At what pressure does ZrNbSi2 (Pmmm) reach a Fermi velocity of 5.36 ×10⁵ m/s, to within 0.01 ×10⁵ m/s? I run WC calculations in Quantum ESPRESSO to answer that. Before these calculations, PBEsol serves to relax the crystal structures. The available runs cover 0, 2.5, 5, 7.5 and 10 GPa, with nothing in between.

Starting at 0 GPa, I get a value of 5.16 ×10⁵ m/s. A value below the target came from the very first run, which used an extreme setting. Only the settings on the opposite side are left, and 2.5 GPa is tried next, giving 5.19 ×10⁵ m/s. Since the last step goes the right way without getting there, I try 5 GPa, further on, and get 5.23 ×10⁵ m/s. The step helps but falls short, so 10 GPa is next. It gives 5.36 ×10⁵ m/s. This meets the target 5.36 ×10⁵ m/s within the tolerance, so no further runs are needed.